Which of 14 crystals of space group Pmm2 has a band gap of 2.69 eV, within 0.20 eV? Band gap is calculated one candidate at a time with HSE06 in VASP. Structures were relaxed beforehand with r2SCAN.

Candidates and their known mean atomic mass:

<table>
<tr><th>candidate</th><th>mean atomic mass (u)</th></tr>
<tr><td>Al3GaSb4</td><td>79.71</td></tr>
<tr><td>Cr2TlBiO6</td><td>61.33</td></tr>
<tr><td>AlInSbP</td><td>73.63</td></tr>
<tr><td>Zn8Te7Se</td><td>93.45</td></tr>
<tr><td>Hg8Te7Se</td><td>161.06</td></tr>
<tr><td>Sr2HfTiO6</td><td>49.76</td></tr>
<tr><td>Zn3CdS4</td><td>54.60</td></tr>
<tr><td>NaAlTeS</td><td>52.41</td></tr>
<tr><td>Zr3HfO8</td><td>48.35</td></tr>
<tr><td>GaInSbAs</td><td>95.31</td></tr>
<tr><td>YAlIn2N4</td><td>50.19</td></tr>
<tr><td>TiSnPb2O6</td><td>67.70</td></tr>
<tr><td>Cd8Te7Se</td><td>116.97</td></tr>
<tr><td>Mg8Te7Se</td><td>72.91</td></tr>
</table>

In earlier results for crystals of space group Pmm2, the band gap is mostly smaller when the mean atomic mass is higher. This is used to pick candidates.

Run 1 is NaAlTeS, with band gap at 1.01 eV. That is too low, so the next candidate has a lower mean atomic mass: Zr3HfO8, with 48.35 u. It gives 5.82 eV. The result is too high, so YAlIn2N4 follows, its mean atomic mass higher at 50.19 u. Result 1.28 eV. The result is too low, so Sr2HfTiO6 follows, its mean atomic mass lower at 49.76 u. Result 3.78 eV. The search stops here. Judging by the results so far and the rule that guided the search, the wanted crystal has a mean atomic mass between 49.76 u and 50.19 u. None of the candidates not yet tried is in that range. The closest so far is Sr2HfTiO6, with 3.78 eV.